This section describes a search: at which pressure does the volume per atom of LiNbO2 (P6_3/mmc) come to 9.06 Å³, within 0.01 Å³? The calculations were done with LDA, using VASP. The choice is limited to 0, 1.5, 3 and 4.5 GPa. Runs at other settings are not possible.

The first run, at 0 GPa, gives 9.14 Å³. The result so far is too high, and pressure lowers the volume per atom. On that basis the search continues with 1.5 GPa, which returns 9.06 Å³. Since this is within the tolerance, we stop here.